At what biaxial strain in the (110) plane does the minimum direct gap of Sr2TiSnO6 (P4/m) come to 2.945 eV, within 0.010 eV? To answer this, we ran calculations with rev-vdW-DF2 in CP2K 2026.2 at a sequence of settings. Structural relaxation had already been carried out with PBE before these values were calculated. Only the settings -2.25, -1.5, -0.75 and 0 % were available for runs, and no values between them have been computed.

The search opened with a run at 0 %, which gave 2.855 eV.

After the first run, made at an extreme of the range, came out too low, the direction of the search was fixed, and the following run at -1.5 % produced 3.035 eV.

Following a straight line through the previous two results, we expected to meet the target at about -0.75 %. The closest available setting, -0.75 %, gave 2.946 eV.

That is close enough to the target of 2.945 eV, and no further runs were needed.